The task is to find the share of Na replaced by Ag at which Na2CO3 (P6_3/mmc) has a band gap of 2.52 eV, within 0.40 eV, using RPBE calculations in Quantum ESPRESSO. The atoms sit where a prior relaxation with r2SCAN placed them. Not every setting is open to calculation. Runs can be carried out at 0, 25, 50, 75 and 100 % only.

Starting at 100 %, the calculation gives 0.88 eV. With the first run at a limit of the range and its value too low, the remaining candidates all lie on one side. Trying 75 % next gives 0.89 eV. Heading the right way but not yet there, the next calculation goes on to 50 %. It returns 1.21 eV. The direction was right but the distance was not, so 0 % comes next, with a result of 3.73 eV. Going by a straight line through the last two runs, the target should be near 24 %. The nearest setting, 25 %, produces 1.84 eV. No available setting hits the target. Between the neighbouring settings 0 % and 25 %, the results bracket 2.52 eV without either being close enough. Of the pair, 25 % comes nearest, at 1.84 eV. Drawing a straight line between the two results suggests the target would be met at about 16 %.